The 11 candidates are crystals of space group C2/m that contain oxygen, and the aim is a density of 7.58 g/cm³ within 0.10 g/cm³. Calculations use SevenNet-l3i5 in SevenNet 0.13.0, one candidate per run.

Each candidate's mean atomic mass is known from the start. The values are as follows.

```
candidate    mean atomic mass (u)
Lu2Si2O7                       47
TaSbO5                         55
Li2Al3AuO6                     32
TiNb3O8                        38
SiGe3O8                        31
MgAl4SnO8                      27
ScAlBi2O6                      59
InCuO                          65
HfCdO3                         68
V2Zn2O7                        31
Mg5ZnSi2O10                    22
```

Previous results for crystals of space group C2/m that contain oxygen indicate that a higher mean atomic mass mostly comes with a higher density. Candidates were chosen with this in mind. Li2Al3AuO6 is calculated first. Its density comes out as 5.09 g/cm³. Below target, so the next candidate has a higher mean atomic mass: ScAlBi2O6 at 59 u, giving 7.57 g/cm³. The target of 7.58 g/cm³ is met by this crystal. The search is complete after two runs.